The task is to find, among 10 crystals that contain nickel, one whose Debye temperature is 267.4 K within 10.0 K. The Debye temperature comes from PET-OMat-S+D3(BJ) calculations in UPET, run for one candidate at a time. The volume per atom of each candidate is already known from earlier calculations:

| candidate | structure | volume per atom (Å³) |
|---|---|---|
| LuNiP | half-Heusler | 16.050 |
| LuY2Ni3Sb3 | P3m1 | 20.249 |
| K4MgNi3F12 | Im-3m | 13.117 |
| K4Mg3NiF12 | Im-3m | 13.004 |
| LuNiSb | half-Heusler | 19.660 |
| Y2Ni2SiTe | R3m | 19.304 |
| LuNiBi | half-Heusler | 20.982 |
| Lu3NiPt2Bi3 | Imm2 | 22.883 |
| HfNiSi | half-Heusler | 15.552 |
| K2NiCl4 | P4/mmm | 27.803 |

For crystals that contain nickel, earlier results link a larger volume per atom to a lower Debye temperature in most cases. This is used to pick the next candidate. The search begins with LuY2Ni3Sb3, which gives 354.9 K. That is too high, so the next pick has a larger volume per atom: LuNiBi, with 20.982 Å³. It gives 274.3 K. This is close enough to 267.4 K, and the search ends here after two runs.